At which shear strain between [001] and [010] does Fe2NiPt3 (P2/m) reach a mean nearest-neighbour distance of 2.6348 Å, within 0.0020 Å? This is answered with MACE-MPA-0 calculations in MACE 0.3.16. Only the settings 0, +1.5, +3 and +4.5 % are available for calculation.

Starting at 0 %, the result is 2.6648 Å. A value that is too high at the end of the range leaves only one direction open. This was the case for the first run. The next run used +1.5 %. The calculation gave 2.6513 Å. Drawing a straight line through the last two runs gives about +3.3 %. At +3 %, the nearest available setting, the result is 2.6353 Å. This is within the tolerance. The search is complete.

Every run described above appears in the table below, listed in the order it was made.

```json
[
  {"strain (%)": 0, "mean nearest-neighbour distance (Å)": 2.6648},
  {"strain (%)": 1.5, "mean nearest-neighbour distance (Å)": 2.6513},
  {"strain (%)": 3, "mean nearest-neighbour distance (Å)": 2.6353}
]
```